The biaxial strain in the (001) plane is sought at which ScAlN2 (P-4m2) has a volume per atom of 12.382 Å³ within 0.010 Å³. Each run is a PBEsol calculation in VASP 6.6.1. Settings other than -1, 0, +1 and +2 % are not available.

Starting at 0 % gives 12.306 Å³. So far the value is too low, and stretching a crystal usually gives it more volume. This points to +1 %, which gives 12.388 Å³. The result is within the tolerance, so the search stops here, after two runs. Between the runs, interpolation gives 12.382 Å³ at about +0.93 %.